We search for the strain along [100] under uniaxial stress that brings the volume per atom of AlGa3AsP3 (Amm2) to 21.587 Å³. The tolerance is 0.030 Å³. All runs use PBE in VASP 6.6.1. Runs are possible only at -2.4, -1.2, 0, +1.2 and +2.4 %.

First run: at +1.2 %, the value is 21.671 Å³.

The current value is too high. The next setting follows from physics, because stretching a crystal usually gives it more volume. We choose −1.2 %. It yields 21.383 Å³.

The last two runs, joined by a straight line, hit the target near +0.5 %. The closest available setting is 0 %, which gives 21.528 Å³.

The search ends without a match. Settings 0 % and +1.2 % are neighbours, and 21.587 Å³ falls between their results. Neither lies within the tolerance. Closest is 0 %, which gives 21.528 Å³. Interpolating between the two results gives about +0.5 %.

The runs appear below in the order in which they were carried out.

| strain (%) | volume per atom (Å³) |
|---|---|
| 1.2 | 21.671 |
| −1.2 | 21.383 |
| 0 | 21.528 |